Which of 11 crystals that contain indium has a maximum zone-centre phonon frequency without LO shift of 172.1 cm⁻¹, within 20.0 cm⁻¹? The maximum zone-centre phonon frequency without LO shift is calculated with PBEsol in the unnamed plane-wave code, one candidate at a time. The bulk modulus of each candidate is known from earlier calculations and is listed below.

```
candidate           bulk modulus (GPa)
AlGaIn4P6 (Cm)                    72.5
In5Sb3As2 (Imm2)                  47.0
V2InN (P6_3/mmc)                 172.2
Ga4In3Sb7 (R3m)                   46.6
AlGaInP3 (Imm2)                   79.0
KInSe2 (R-3m)                     39.5
ScAlIn2O6 (R3)                   183.8
Al2In4Sb5P (P3m1)                 48.5
AlGaInSb3 (P6_3mc)                48.0
GaIn3Cd2O8 (R-3m)                145.6
InAgAuSb (P3m1)                   82.8
```

For crystals that contain indium, earlier results indicate that a higher bulk modulus mostly goes with a higher maximum zone-centre phonon frequency without LO shift. The search uses this relation.

The search begins with GaIn3Cd2O8, and the result is 603.0 cm⁻¹. The result is above the target. The next candidate should have a lower bulk modulus, and KInSe2 (bulk modulus 39.5 GPa) gives 188.8 cm⁻¹. The search ends here after two runs: this crystal meets the target.